# Finding a crystal with a given bulk modulus among crystals that contain gallium

This example searches among 12 crystals that contain gallium. The goal is a bulk modulus of 126 GPa, within 4 GPa. Each run calculates one candidate with PET-MAD-S 1.6 in UPET.

Start with what is known. Earlier calculations give the following formation energies for the candidates.

```json
[
  {"candidate": "LaGaRu (P4/nmm)", "formation energy (eV/atom)": -0.598},
  {"candidate": "GaSb (Cmcm)", "formation energy (eV/atom)": 0.066},
  {"candidate": "Sc3AlGa4P8 (Fmm2)", "formation energy (eV/atom)": -0.742},
  {"candidate": "GaIn4Bi5 (R3m)", "formation energy (eV/atom)": -0.072},
  {"candidate": "Al4Ga3As6P (Cm)", "formation energy (eV/atom)": -0.551},
  {"candidate": "Al3Ga3Au2Ir2 (Pm)", "formation energy (eV/atom)": -0.539},
  {"candidate": "Mg2GaAgSe2S2 (Pmn2_1)", "formation energy (eV/atom)": -1.083},
  {"candidate": "Ga3InAs4 (P-43m)", "formation energy (eV/atom)": -0.409},
  {"candidate": "YGaN2 (Cm)", "formation energy (eV/atom)": -1.096},
  {"candidate": "AlGaCu2Te4 (Pc)", "formation energy (eV/atom)": -0.396},
  {"candidate": "GaIn5Sb3P3 (Pm)", "formation energy (eV/atom)": -0.247},
  {"candidate": "GaBSbP (P3m1)", "formation energy (eV/atom)": -0.106}
]
```

What do earlier results tell us? For crystals that contain gallium, the bulk modulus is mostly lower when the formation energy is higher. We pick candidates with this in mind.

The first candidate is AlGaCu2Te4. Its bulk modulus comes out as 52 GPa. The value is below the target. The next candidate should have a lower formation energy. We take Mg2GaAgSe2S2, whose formation energy is -1.083 eV/atom. The result is 54 GPa. We are too low. A crystal with a lower formation energy should help. YGaN2 has -1.096 eV/atom and gives 129 GPa. The search ends here, since this crystal is the one we looked for.